# Search for a target formation energy among crystals that contain aluminium

Using MACE-MPA-0 in MACE 0.3.16, the formation energy is calculated for candidates from a set of 12 crystals that contain aluminium, one after another, until one reaches -0.207 eV/atom within 0.030 eV/atom. The following table summarizes the mean nearest-neighbour distance of the candidates, as obtained in earlier calculations.

| candidate | mean nearest-neighbour distance (Å) |
|---|---|
| Al2CdBi2 (Cmmm) | 2.92 |
| KAlSn2O6 (P4/mmm) | 2.17 |
| AlCo3 (Immm) | 2.45 |
| Ba10Al10InSb (Pmm2) | 3.18 |
| TiAl2Co (Heusler) | 2.61 |
| Al3P2N (Pm) | 2.11 |
| VAlB4 (Pmmm) | 1.92 |
| TaAl2Co (I-4m2) | 2.72 |
| NbMnAlCo (F-43m) | 2.58 |
| Al2SbAs (Cm) | 2.53 |
| Al2GaBN4 (Aem2) | 1.74 |
| Al2In5As5P2 (R3m) | 2.56 |

Earlier results for crystals that contain aluminium show that those with a larger mean nearest-neighbour distance mostly have a higher formation energy. This guides the choice of candidates.

The calculation for Al3P2N, the first candidate, gives -0.738 eV/atom.

The value falls short of the target. The next choice is TiAl2Co, which has a larger mean nearest-neighbour distance of 2.61 Å, and the calculation gives -0.310 eV/atom.

A straight line through the last two results places the target at a mean nearest-neighbour distance of about 2.73 Å. Of the remaining candidates, TaAl2Co comes nearest, with 2.72 Å, and it gives -0.191 eV/atom.

This crystal meets the target of -0.207 eV/atom within the tolerance, and the search ends after three runs.